This search concerns Ga3AlN4 (P-43m). We want its volume per atom to come to 11.331 Å³, within 0.020 Å³, by choosing the biaxial strain in the (001) plane. Each setting is calculated with PBEsol in VASP 6.6.1. The runs are limited to -2, -1, 0, +1 and +2 %.

We begin with 0 %. This gives 11.136 Å³. So far the result is too low. Since stretching a crystal usually gives it more volume, we move to +1 %. The result is 11.235 Å³. The last two runs give a linear estimate of about +2.0 %. The nearest available setting is +2 %. There we get 11.325 Å³. The result agrees with 11.331 Å³ within the tolerance. The search ends after three runs.